Crystals that contain copper: a search by transverse speed of sound

In this exercise I search 13 crystals that contain copper for a transverse speed of sound of 1.1 km/s, within 0.1 km/s, calculating one candidate at a time with SevenNet-l3i5 in SevenNet 0.13.0. From earlier calculations I already know the mean nearest-neighbour distance of every candidate:

| candidate | structure | mean nearest-neighbour distance (Å) |
|---|---|---|
| Cu4Au3PdSn4 | Amm2 | 2.689 |
| In2CuSn2 | C2/c | 2.785 |
| Al3Cu5 | P-6m2 | 2.411 |
| AlCuRu2 | I-4m2 | 2.670 |
| CuRu3 | P4/mmm | 2.661 |
| Cu6AuSn | P4/mmm | 2.686 |
| AlCu2Ir | Cmmm | 2.534 |
| TiFeCu2Se4 | I-42m | 2.438 |
| Co6Cu | R-3m | 2.477 |
| MnCu3O4 | Fmmm | 1.978 |
| Cu3Pd3Sn2 | Pmm2 | 2.697 |
| CoCu7 | P-6m2 | 2.543 |
| GaInCu2O4 | P-3m1 | 1.919 |

Among crystals that contain copper, earlier results show that a larger mean nearest-neighbour distance mostly comes with a lower transverse speed of sound. So I use the mean nearest-neighbour distance to decide which candidate to try.

I start with Cu4Au3PdSn4. The calculation gives 1.3 km/s. This is too high, so I take a crystal with a larger mean nearest-neighbour distance next: In2CuSn2, whose mean nearest-neighbour distance is 2.785 Å. It gives 1.1 km/s. With this result I have found the crystal I was looking for.